# Finding the strain along [001] under uniaxial stress at which In2BSb3 (Imm2) reaches a given volume per atom

Question: which strain along [001] under uniaxial stress gives In2BSb3 (Imm2) a volume per atom of 28.471 Å³, to within 0.020 Å³? Runs with CP2K at the PBE+D3(BJ) level settle it. Runs are available only at -2.4, -1.2, 0, +1.2 and +2.4 %.

First result: 28.527 Å³, at 0 %. The current value is too high. Stretching a crystal usually gives it more volume, so −1.2 % is the next choice, and it gives 28.422 Å³. No setting meets the target. −1.2 % and 0 % are neighbouring settings whose results bracket 28.471 Å³, but neither is within tolerance. The closest is −1.2 %, with 28.422 Å³, and a straight line between the two reaches the target at about −0.6 %.